For ZnHgS2 (P3m1), the pressure is varied until the mean nearest-neighbour distance lies within 0.002 Å of 2.374 Å. The mean nearest-neighbour distance at each setting is calculated with r2SCAN in the unnamed plane-wave code. Runs are available only at 0, 1, 2 and 3 GPa.

At 0 GPa, the starting point, the result is 2.397 Å. Because pressure usually brings the atoms closer together, a value that is too high calls for a move toward 1 GPa. That run gives 2.385 Å. A straight line through the last two runs reaches the target at about 1.9 GPa. The nearest available setting, 2 GPa, gives 2.374 Å. The value falls inside the tolerance, and the search ends here.